# Solution: a crystal among crystals of space group P3m1 with a set density

Problem: find a crystal among 13 crystals of space group P3m1 with a density of 5.162 g/cm³, within 0.100 g/cm³. Method: calculate the density with r2SCAN+rVV10 in the unnamed code, candidate by candidate.

For all candidates, the mean atomic mass is known in advance:

| candidate | mean atomic mass (u) |
|---|---|
| Si2SnC3 | 35 |
| NbWTeSe3 | 107 |
| CdI2 | 122 |
| LiNiSO | 28 |
| Y2Bi2NCl | 108 |
| CdSiP2 | 51 |
| InGe2BiS5 | 70 |
| GeSn2Se2S | 83 |
| CdPbI4 | 138 |
| Ti2VSe2S4 | 48 |
| Hf4Te3Se3S2 | 116 |
| Zr4Te3Se3S2 | 87 |
| Ti4Te3Se3S2 | 73 |

Among crystals of space group P3m1, a higher mean atomic mass mostly goes with a higher density, according to earlier results. We use this to choose the next candidate.

We begin with CdSiP2. Its density comes out as 3.912 g/cm³. This is too low, so the next candidate should have a higher mean atomic mass: Zr4Te3Se3S2, with 87 u. It gives 5.372 g/cm³. A straight line through the last two results puts the target at a mean atomic mass of about 82 u. Among the remaining candidates, GeSn2Se2S comes nearest, with 83 u, and gives 5.553 g/cm³. Contrary to expectation, the result for GeSn2Se2S lies further from the target. The mean atomic mass is only a rough guide, and we continue. Since the value is too high, we choose Ti4Te3Se3S2, whose mean atomic mass is lower, at 73 u. Its result is 5.088 g/cm³. This crystal meets the target of 5.162 g/cm³ within the tolerance, so it is the one we wanted.